**Screening of films with (111) faces that contain iron by surface energy**

The task is to find which of 9 films with (111) faces that contain iron has a surface energy of 3.186 J/m², within 0.050 J/m². The surface energy is calculated for one candidate at a time with PBEsol in VASP.

The mean nearest-neighbour distance of each candidate is known from earlier calculations and is listed below.

| candidate | crystal structure | film | mean nearest-neighbour distance (Å) |
|---|---|---|---|
| Fe(111) | bcc | 6.4 Å | 2.343 |
| Fe3Pd(111) | Cu3Au type | 4.2 Å | 2.440 |
| FeCo3(111) | Cu3Au type | 6.0 Å | 2.436 |
| FePd3(111) | Cu3Au type | 6.6 Å | 2.646 |
| Fe3Pt(111) | Cu3Au type | 6.4 Å | 2.574 |
| Fe3Ni(111) | Cu3Au type | 10.0 Å | 2.456 |
| FeNi3(111) | Cu3Au type | 4.0 Å | 2.385 |
| FePt3(111) | Cu3Au type | 4.5 Å | 2.609 |
| Fe3W(111) | Cu3Au type | 6.2 Å | 2.488 |

The choice is guided by a trend seen in earlier results for films with (111) faces that contain iron: where the mean nearest-neighbour distance is larger, the surface energy is mostly lower.

Starting with FePd3(111), the result was 1.773 J/m². The value lies below the target. The next calculation was for Fe(111), which has a smaller mean nearest-neighbour distance (2.343 Å), and the result was 3.196 J/m². The result matches the target of 3.186 J/m², so this is the crystal that was looked for. The search took two runs.